Using VASP with rVV10, a series of runs for WMoTe4 (P2_1/m) was made to locate the biaxial strain in the (001) plane that gives a density of states near the Fermi level of 0.339 states/eV per atom to within 0.005 states/eV per atom. At -2.4, -1.2, 0, +1.2 and +2.4 %, and at no other setting, runs could be performed.

The search begins at 0 %, where the result is 0.330 states/eV per atom.

Because the value is too low and one point alone gives no direction, the next run is placed at −1.2 %. It yields 0.310 states/eV per atom.

Because the previous change moved the result away from the target, the setting is taken to the opposite side, +2.4 %, giving 0.380 states/eV per atom.

As 0 % and +2.4 % give results on either side of the target, the search continues at +1.2 %, which lies between them. The value there is 0.353 states/eV per atom.

Between the adjacent settings 0 % and +1.2 % the results enclose 0.339 states/eV per atom without either lying within the tolerance. A linear estimate between them gives about +0.5 %. The closest of the computed results is 0.330 states/eV per atom, obtained for 0 %.